We search 11 crystals that contain germanium for a longitudinal speed of sound of 5.824 km/s, within 0.100 km/s, calculating one candidate after another with MACE-MPA-0 in MACE.

Earlier calculations provide the mean nearest-neighbour distance for every candidate, listed in the following table.

| candidate | mean nearest-neighbour distance (Å) |
|---|---|
| ZrSi4Ge4C (Imm2) | 2.277 |
| GePN3 (Amm2) | 1.701 |
| Ni3IrSiGe3 (Pm) | 2.375 |
| HfGeSn2O8 (Immm) | 1.991 |
| Si2Ge (I-4m2) | 2.392 |
| Zr3GeO8 (P-43m) | 1.985 |
| Cr6CdGe (Pm-3) | 2.251 |
| HfSi2GeO8 (Pmm2) | 1.816 |
| Si3GeC2 (Imm2) | 2.001 |
| Cd4SiGeSn2O12 (R-3) | 1.969 |
| Ge3Se2S (P-3m1) | 2.781 |

The choice follows a trend seen for crystals that contain germanium. Earlier results show that a larger mean nearest-neighbour distance mostly comes with a lower longitudinal speed of sound.

1. The first candidate is HfSi2GeO8, and its longitudinal speed of sound comes out as 8.081 km/s.
2. Too high. We move to a larger mean nearest-neighbour distance and take ZrSi4Ge4C, with 2.277 Å, which gives 5.039 km/s.
3. Drawing a line through the last two points, the target sits near a mean nearest-neighbour distance of 2.158 Å. Cr6CdGe comes closest with 2.251 Å and gives 5.838 km/s.

The search stops with this crystal, since it is the one we were looking for.